For LaAlO3 (cubic perovskite), the task is to tune the biaxial strain in the (001) plane until the volume per atom is 10.953 Å³, within 0.010 Å³. Each setting is calculated with PBEsol in SIESTA. The calculations can be done at -0.5, 0, +0.5 and +1 % and at no other settings.

The search begins at -0.5 %, with a result of 10.735 Å³. Our current value was too low. Physics helps here: stretching a crystal usually gives it more volume. That fixes the side of the next setting, 0 %, and the run there gave 10.807 Å³. From a linear estimate through the last two points, the target lies near +1.01 %. We ran the closest available setting, +1 %, and obtained 10.954 Å³. This lies close enough to the target value of 10.953 Å³, so no further runs are needed.